Goal for Ti3SiO8 (P2/m): find the biaxial strain in the (001) plane that gives a band gap of 1.605 eV, to within 0.010 eV. Runs are done in VASP at the PBEsol level. Runs can be done only at -3.6, -2.4, -1.2 and 0 %.

Starting at 0 %, the calculation gives 1.473 eV. With the first run at the end of the range and the result too low, the search can only go one way. −1.2 % comes next and gives 1.511 eV. Drawing a straight line through the two latest results points to roughly −4.2 %. At −3.6 %, the nearest setting, the value is 1.715 eV. Straight-line estimate: −2.3 %. The run at −2.4 %, nearest to it, yields 1.601 eV. Close enough to 1.605 eV. Stopped after four runs.